The question is which of 17 scandium vacancies has a defect formation energy of 1.981 eV, within 0.300 eV. We calculate the defect formation energy with SevenNet-l3i5 in SevenNet, one candidate at a time.

The table below lists the maximum shift of a host atom for every candidate, taken from earlier calculations.

| candidate | crystal structure | defect | max. shift of a host atom (Å) |
|---|---|---|---|
| Sc3Al2InN6 | P3m1 | Sc vacancy (site 3 of 3), cell of 47 atoms | 0.117 |
| YScInN3 | P3m1 | Sc vacancy, cell of 23 atoms | 0.150 |
| Sc6In2O | Fm-3m | Sc vacancy, cell of 35 atoms | 0.189 |
| ScInN2 | R-3m | Sc vacancy, cell of 27 atoms | 0.187 |
| MgSc7 | P-6m2 | Sc vacancy (site 3 of 3), cell of 23 atoms | 0.056 |
| Sc3AlN4 | C2/m | Sc vacancy (site 2 of 2), cell of 31 atoms | 0.212 |
| Sc2AlIn3N6 | Pm | Sc vacancy (site 1 of 2), cell of 23 atoms | 0.190 |
| Sc2Te2Se | – | Sc vacancy, sheet, cell of 34 atoms | 0.111 |
| ScNiSb | half-Heusler | Sc vacancy, cell of 23 atoms | 0.032 |
| Sc2MnSe4 | spinel | Sc vacancy, cell of 27 atoms | 0.180 |
| Sc3InN4 | C2/m | Sc vacancy (site 2 of 4), cell of 31 atoms | 0.176 |
| ScGa2InO6 | R3 | Sc vacancy, cell of 39 atoms | 0.384 |
| Sc3ZrN4 | Pm-3m | Sc vacancy, cell of 31 atoms | 0.131 |
| LaSc2S4I | P4/mmm | Sc vacancy, cell of 31 atoms | 0.232 |
| YSc2N3 | C2/m | Sc vacancy (site 1 of 3), cell of 23 atoms | 0.147 |
| YSc4N5 | C2/m | Sc vacancy (site 1 of 2), cell of 29 atoms | 0.260 |
| ScInCu2O4 | P-3m1 | Sc vacancy, cell of 31 atoms | 0.277 |

We can lean on what is known for scandium vacancies. There, those with a larger maximum shift of a host atom have mostly shown a higher defect formation energy, and this guides the choice.

1. First we calculate the Sc vacancy in ScInCu2O4. The result is 10.435 eV.
2. The result is above the target, so we pick a crystal with a smaller maximum shift of a host atom, namely the Sc vacancy in MgSc7 at 0.056 Å, and get 1.802 eV.

This is close enough to the target of 1.981 eV, so the search can stop with this crystal.